At which strain along [001] under uniaxial stress does the density of WMo3 (P2/m) hit 12.295 g/cm³, within 0.010 g/cm³? We find out by running r2SCAN calculations in VASP 6.6.1. The settings available for runs are -2.4, -1.2, 0, +1.2 and +2.4 %, and only those.

The first run, at 0 %, gives 12.419 g/cm³. So far the result is too high. We know that stretching a crystal usually lowers its density, so that points to +1.2 % as the next setting. It gives 12.355 g/cm³. A linear estimate from the last two points puts the target near +2.3 %, so we run the closest setting, +2.4 %, and get 12.295 g/cm³. The search ends here, since this is within the tolerance. Total: three runs.